### Matching a required maximum zone-centre phonon frequency without LO shift within a set of crystals of space group P4/mmm

Out of 12 crystals of space group P4/mmm, the search looks for one with a maximum zone-centre phonon frequency without LO shift of 788.3 cm⁻¹ ± 30.0 cm⁻¹. Each candidate is calculated in turn with PBE in VASP.

For every candidate, the mean atomic mass is available in advance, as shown here.

```
candidate,mean atomic mass (u)
SrHf2PbO6,75
NaBi,116
AgAuO,107
FeNiO2,37
NiAuSi4,61
Ca2InAgO4,46
TiAl5CoW,53
GaCuTeSe,85
KScTi2O6,28
NaLiTa2O6,49
NiMo,77
La2AlCu,92
```

Among crystals of space group P4/mmm, a higher mean atomic mass has mostly gone with a lower maximum zone-centre phonon frequency without LO shift in earlier results, and the search uses this as a guide. The first calculation, for AgAuO, yields 412.1 cm⁻¹. Too low, so the search moves to a lower mean atomic mass. SrHf2PbO6, with 75 u, gives 756.7 cm⁻¹. Since the result is below target, NiAuSi4 is chosen for its lower mean atomic mass of 61 u. It gives 330.3 cm⁻¹. Against the guiding tendency, the value for NiAuSi4 is further from the target. The search continues, taking this into account, since the mean atomic mass is not decisive on its own. Since the result is below target, KScTi2O6 is chosen for its lower mean atomic mass of 28 u. It gives 808.5 cm⁻¹. As the result falls within the tolerance, this crystal is the one the search was for.